Searching crystals of two elements for the desired band gap

This section follows a search through 9 crystals of two elements for a band gap of 0.40 eV, with a tolerance of 0.04 eV, where each candidate was calculated in turn with PW91 in Quantum ESPRESSO. The calculations start from structures that had already been relaxed with PBE. Known values of the mean atomic mass for all candidates are collected in the following table.

```json
[
  {"candidate": "Si5Ge", "structure": "P3m1", "mean atomic mass (u)": 36},
  {"candidate": "HfSe2", "structure": "P4_2/nmc", "mean atomic mass (u)": 112},
  {"candidate": "SiGe", "structure": "Pmma", "mean atomic mass (u)": 50},
  {"candidate": "HfO2", "structure": "P4_2/nmc", "mean atomic mass (u)": 70},
  {"candidate": "HfSi2", "structure": "P6_422", "mean atomic mass (u)": 78},
  {"candidate": "Si5Sn3", "structure": "P-43m", "mean atomic mass (u)": 62},
  {"candidate": "InSb", "structure": "zinc blende", "mean atomic mass (u)": 118},
  {"candidate": "Nb2O5", "structure": "I4/mmm", "mean atomic mass (u)": 38},
  {"candidate": "ZnO", "structure": "wurtzite", "mean atomic mass (u)": 41}
]
```

The choice of candidates was guided by a trend seen earlier for crystals of two elements: where the mean atomic mass is higher, the band gap is mostly smaller.

HfSi2 is taken first, and its band gap comes to 0.00 eV.

To raise the value, the search moves to a lower mean atomic mass and takes Si5Sn3 (62 u), which gives 0.40 eV.

The value is close enough to 0.40 eV to identify this crystal as the one sought, after two runs.